Among 11 crystals that contain vanadium, one is sought whose maximum zone-centre phonon frequency without LO shift lies within 20.0 cm⁻¹ of 562.7 cm⁻¹. Each candidate is calculated in turn with PET-OMat-S in UPET. Known mean atomic mass of the candidates:

```
candidate	mean atomic mass (u)
ScVB2 (P2_1/m)	29
Ti3Ta2VN6 (Amm2)	53
VCr2N3 (P-3m1)	33
V3Fe3Co2 (P-4m2)	55
VMn3O8 (C2/m)	29
VCu (CsCl type)	57
V2NiMoSi2 (R3m)	52
Ti2VCN2 (Immm)	31
NbVP2 (Imm2)	51
LaVBN (P4/nmm)	54
VW2Si3Ge3 (I4mm)	80
```

Earlier results for crystals that contain vanadium show that those with a higher mean atomic mass mostly have a lower maximum zone-centre phonon frequency without LO shift. This guides the choice of candidates.

Candidate 1: VW2Si3Ge3. Result: 389.2 cm⁻¹.

Below target. Next: V3Fe3Co2, lower mean atomic mass (55 u). Result: 291.4 cm⁻¹.

The outcome for V3Fe3Co2 runs counter to the expected tendency. Clearly more than the mean atomic mass matters here. The search is continued. Since the value lies below the target, VCr2N3 is chosen for its lower mean atomic mass of 33 u. Its result is 563.5 cm⁻¹.

This crystal meets the target of 562.7 cm⁻¹, which concludes the search after three runs.